One candidate at a time, AM05 calculations in SIESTA 5.4.2 give the band gap of 9 crystals that contain aluminium, until one reaches 2.841 eV within 0.100 eV. The crystal structures were relaxed beforehand with PBE.

Each candidate's mean atomic mass is already available, as listed below.

\begin{tabular}{lr}
\hline
candidate & mean atomic mass (u) \\
\hline
Al2GaAs2P (Imm2) & 51 \\
Al2GaBN4 (Aem2) & 24 \\
Al2BiAs (P3m1) & 84 \\
Al2GaBN4 (Ama2) & 24 \\
YAl4Ga2InO12 (R3) & 32 \\
BaLaAl8 (Cmmm) & 49 \\
AlAs (zinc blende) & 51 \\
Cr2AlC (P6\_3/mmc) & 36 \\
Al2GaInO6 (R32) & 33 \\
\hline
\end{tabular}

For crystals that contain aluminium, earlier results show that a higher mean atomic mass mostly goes with a smaller band gap, and the choice of candidates follows this.

The search begins with Al2GaAs2P, at 1.505 eV. To raise the result, YAl4Ga2InO12 is chosen for its lower mean atomic mass of 32 u. It gives 2.714 eV. The result is too low. Next is Al2GaBN4 (Aem2), whose mean atomic mass is lower (24 u), giving 2.894 eV. This crystal satisfies the target within tolerance and is the one sought.